# Screening of crystals of space group P3m1 for a target density

Target: a density of 13.20 g/cm³, within 0.20 g/cm³, among 10 crystals of space group P3m1. Each candidate is calculated in turn with EAM in LAMMPS. For guidance, the already known mean atomic mass of every candidate is tabulated below.

| candidate | mean atomic mass (u) |
|---|---|
| Co3NiPt | 86.11 |
| Fe3NiPdPt | 87.95 |
| Co9Pd5 | 75.89 |
| Fe2Co3Ni | 57.86 |
| FeCoNi | 57.82 |
| Cu2AgAu | 107.98 |
| AlCuAg | 66.13 |
| Fe2PdPt | 103.30 |
| FeCoPd | 73.73 |
| FeCoPt | 103.29 |

The choice was guided by earlier results for crystals of space group P3m1: where the mean atomic mass is higher, the density is mostly higher as well. A first calculation, for FeCoPd, gives 9.64 g/cm³. Too low. Next comes Fe2PdPt, whose mean atomic mass is higher (103.30 u). Result: 13.07 g/cm³. With this, a crystal matching the target of 13.20 g/cm³ is identified. The search ends here.